# Which share of O replaced by Te gives the volume per atom we want for SrO (rock salt)

Goal: find the share of O replaced by Te that brings the volume per atom of SrO (rock salt) to 24.85 Å³, give or take 1.00 Å³. Method: PBE, code: CP2K 2026.2. Runs are possible only at 0, 25, 50, 75 and 100 %.

A first calculation at 0 % yields 17.67 Å³. Because the first run already used an extreme setting and its value was too low, the search can only move in one direction. We tried 50 % next, which gives 29.85 Å³.

Fitting a straight line to the last two runs gives an estimate of about 29 %. We take 25 %, as close as we can get, and obtain 24.36 Å³. This is within the tolerance, and the search is complete after three runs.